### Matching a wanted mean nearest-neighbour distance for SrLiSn (P6_3/mmc) by adjusting the biaxial strain in the (0001) plane

For SrLiSn (P6_3/mmc), which biaxial strain in the (0001) plane brings the mean nearest-neighbour distance to 3.113 Å, within 0.002 Å? Each trial is a PBEsol calculation in GPAW 26.7.0. The available settings are 0, +0.5, +1 and +1.5 %. There are no runs at any other setting.

Starting point: 0 %, which gives 3.088 Å. Current value: too low. The physics says that stretching a crystal usually moves its atoms apart, so the next setting is +0.5 %, and it yields 3.101 Å.

On a straight line through the last two results, the target sits at about +0.96 %. At +1 %, the nearest setting, we get 3.114 Å. This lies within the tolerance of the target, and the search is done.